We look among 10 crystals of space group I4mm for one with an elastic constant C11 of 215.18 GPa, within 10.00 GPa. The candidates are calculated one after the other with PET-OMat-S, using UPET.

Previous calculations provide the formation energy of each candidate, and the table below gathers them together.

| candidate | formation energy (eV/atom) |
|---|---|
| LaGaNi2Si | −0.6620 |
| NiCu2AuSn2 | −0.0850 |
| LaAl3Ni | −0.5622 |
| CeBC | 0.0491 |
| Ti2Ta2VN5 | −1.3185 |
| Ti2NbC2N | −1.0551 |
| TaNbWC3 | −0.2978 |
| Al3CoCu | −0.2908 |
| CdRhGe3 | −0.0604 |
| AlNiPt | −0.6405 |

The choice is guided by earlier results for crystals of space group I4mm, in which those with a higher formation energy mostly have a lower elastic constant C11.

1. Starting with Ti2Ta2VN5, we obtain an elastic constant C11 of 483.23 GPa.
2. That is too high, so the next candidate is a crystal with a higher formation energy: AlNiPt, whose formation energy is −0.6405 eV/atom. It gives 241.86 GPa.
3. Assuming a straight line through the last two results gives an estimated formation energy of −0.5656 eV/atom. Of the candidates still open, LaAl3Ni, with −0.5622 eV/atom, is closest. It gives 138.78 GPa.

This brings the search to a close after three runs. The target was 215.18 GPa, and the results indicate that the wanted crystal should have a formation energy between −0.6405 eV/atom and −0.5622 eV/atom. Since no untried candidate lies between these values, nothing further is computed. The best approach came from AlNiPt, at 241.86 GPa.